Which share of Se replaced by Te gives Ga4Se3S (Cm) a lattice parameter a of 16.4573 Å? We accept any result within 0.0300 Å. To find out, we run rVV10 calculations in the unnamed plane-wave code. Keep in mind that only a few settings are available. They are 0, 33.3, 66.7 and 100 %.

Our starting point is 33.3 %. There the calculation gives 16.2207 Å.

The value falls short of the target. To learn which way to go, we need another point. At 100 % we obtain 16.6412 Å.

From the last two runs, a linear estimate gives about 71 %. The nearest available setting is 66.7 %. It yields 16.4735 Å.

We have hit the target within the tolerance. The search is over.

Every run we made so far appears in the table below. The runs are listed from first to last.

```
share replaced (%)	a (Å)
33.3	16.2207
100	16.6412
66.7	16.4735
```